Biaxial strain in the (001) plane as a control on the minimum direct gap of CaS (rock salt)

The aim is to find the biaxial strain in the (001) plane at which CaS (rock salt) attains a minimum direct gap of 2.854 eV, to within 0.004 eV. Calculations with LDA in ABINIT provide the answer. We restrict the runs to -1.5, -0.75, 0, +0.75 and +1.5 %, and no intermediate settings are computed.

A first run at 0 % returns 2.842 eV. The value lies below the target. One run alone does not reveal the direction, so we try −0.75 % next and obtain 2.793 eV. Since the last step points in the wrong direction, the search switches to +0.75 % on the other side. It gives 2.853 eV. With this result inside the tolerance, the search concludes.